# A target ionisation energy among films that contain oxygen

Task: among 13 films that contain oxygen, find one whose ionisation energy is 6.580 eV, within 0.090 eV. Candidates are computed one after another. We use PBEsol in VASP.

Each candidate's mean nearest-neighbour distance was calculated before. The values are listed here.

| candidate | crystal structure | film | mean nearest-neighbour distance (Å) |
|---|---|---|---|
| KClO3(010) | P2_1/m | 8.4 Å | 1.73 |
| ScZnAlO4(11-20) | R3m | 8.1 Å | 1.91 |
| Mg3Zn2O5(110) | I4/mmm | 8.5 Å | 2.10 |
| BiPO4(001) | Cmcm | 10.8 Å | 1.68 |
| MgGeO3(100) | – | 11 Å, O at the surface | 1.87 |
| AlInO3(10-10) | P6_3/mmc | 5.6 Å | 1.89 |
| MgTi2O5(001) | Cmcm | 5.0 Å | 1.81 |
| MgZnO2(11-20) | P3m1 | 9.8 Å | 1.93 |
| Ga2CuAgO4(11-20) | P-6m2 | 6.0 Å | 1.89 |
| Mg5ZnO6(100) | C2/m | 12.7 Å | 2.10 |
| BaZnO2(10-10) | P3_121 | 11.9 Å | 2.07 |
| GaInO3(11-20) | R3c | 5.3 Å | 1.96 |
| Zr3Ge2O10(001) | – | 8 Å, Ge at the surface | 1.90 |

Earlier results for films that contain oxygen show a pattern. Those with a larger mean nearest-neighbour distance mostly have a lower ionisation energy. This guides the choice.

1. First candidate: Mg3Zn2O5(110), with an ionisation energy of 4.755 eV.
2. The value falls short of the target. We pick a smaller mean nearest-neighbour distance. MgGeO3(100) has 1.87 Å and yields 6.611 eV.

This matches the target of 6.580 eV. The crystal sought is found after two runs.